**Crystals that contain selenium screened by formation energy**

Among 8 crystals that contain selenium, one with a formation energy of −0.504 eV/atom, within 0.040 eV/atom, was sought. Each candidate was calculated in turn with LDA in SIESTA 5.4.2. The mean atomic mass of every candidate was already known and is listed below.

```
candidate    structure  mean atomic mass (u)
WSnSe4            P2/m                   103
RbSrLi2Se4        I4mm                    63
ZrMo3Te3Se5       P3m1                    96
Cu3SbSe4         I-42m                    79
W4Se5S3           P3m1                   102
RbHg2AsSe        I-4m2                   128
ReMo3Se8          Pmm2                    92
Mg2SnSe2O2          Cm                    51
```

Candidates were chosen using a trend seen in earlier results for crystals that contain selenium, where a higher mean atomic mass mostly came with a higher formation energy.

1. First, ReMo3Se8 was calculated, giving −0.579 eV/atom.
2. This was too low, so a crystal with a higher mean atomic mass came next: ZrMo3Te3Se5, with a mean atomic mass of 96 u. It gave −0.504 eV/atom.

This crystal satisfied the target within the tolerance, and no further candidates were checked.